**Searching among crystals that contain aluminium for a chosen band gap**

This section searches 17 crystals that contain aluminium for one with a band gap of 0.55 eV, to within 0.08 eV. Candidates are calculated one at a time with vdW-DF-cx in Quantum ESPRESSO. The geometries were taken from an earlier relaxation with PBE.

The mean atomic mass of every candidate is already known and is listed in the following table.

```
candidate,structure,mean atomic mass (u)
Al4SbAs2P,P3m1,51
Ti3AlN,Pm-3m,37
Al3InN4,P-6m2,31
AlGaIn2N4,Pm,48
Al4SbPN2,P3m1,36
AlGaSb2N4,Pm,50
ScAlIn2N4,P3m1,45
YAlIn2N4,P3m1,50
Al3Cu,R-3m,36
AlP,wurtzite,29
AlInB2As4,R3m,58
Al4Bi2SbP,P3m1,85
AlInB2N4,R3m,27
AlGaIn2N4,P3m1,48
GaAlN2,Cm,31
Al2In3Sb2As3,R3m,87
Al2In3Bi2As3,R3m,104
```

For crystals that contain aluminium, it is known from earlier results that the mean atomic mass and the band gap mostly move in opposite directions: those with a higher mean atomic mass tend to have a smaller band gap. This served as a guide in choosing.

As a starting point, Al4Bi2SbP is calculated, giving a band gap of 0.00 eV. With the result too low, AlInB2As4 is chosen next for its lower mean atomic mass of 58 u. It gives 0.00 eV. As this is below the target, the next candidate is ScAlIn2N4, whose mean atomic mass of 45 u is lower. Its calculation yields 0.90 eV. This is too high, so a crystal with a higher mean atomic mass is tried next: AlGaSb2N4, whose mean atomic mass is 50 u. It gives 0.52 eV. With this result the search is complete: this crystal is the one that was looked for, and it took four runs to find it.